I ask which of 8 crystals of space group Amm2 has a formation energy of −1.30 eV/atom, within 0.09 eV/atom, and calculate the formation energy for one candidate at a time with PW91 in GPAW 26.7.0. From earlier calculations, the candidates have the volumes per atom shown here.

\begin{tabular}{lr}
\hline
candidate & volume per atom (Å³) \\
\hline
GaIn3SbAs3 & 29.58 \\
HfTiSn2O6 & 13.92 \\
Al3InAs3P & 24.11 \\
In4As3P & 28.53 \\
HfTiPb2O6 & 13.97 \\
HfTiGe2O6 & 13.51 \\
AlIn3As3P & 26.95 \\
Al2In2As3P & 25.43 \\
\hline
\end{tabular}

The choice is guided by a trend seen earlier for crystals of space group Amm2. Where the volume per atom is larger, the formation energy is mostly higher as well.

I start with Al2In2As3P and obtain −0.39 eV/atom.

To bring the value down I take HfTiPb2O6, whose volume per atom of 13.97 Å³ is smaller. It yields −2.44 eV/atom.

The result stays under the target, so the next candidate should have a larger volume per atom. For Al3InAs3P, with 24.11 Å³, I get −0.47 eV/atom.

The search ends without a match. From the results so far and the rule that guided the search, the wanted crystal should have a volume per atom between 13.97 Å³ and 24.11 Å³, but none of the untried candidates falls in that range. The closest result was that of Al3InAs3P, at −0.47 eV/atom.